We want the biaxial strain in the (001) plane at which Co2NiRuSi8 (Pmmm) has a volume per atom of 13.05 Å³, within 0.01 Å³. To find it, runs are made with PBEsol in VASP. Runs are possible at -0.75, 0, +0.75 and +1.5 % and at no other settings.

Starting at 0 %, we obtain 13.16 Å³.

The current value is too high. It is known that stretching a crystal usually gives it more volume, so the appropriate next step is −0.75 %, for which the value is 13.06 Å³.

Since this is close enough to 13.05 Å³, the search ends at this point.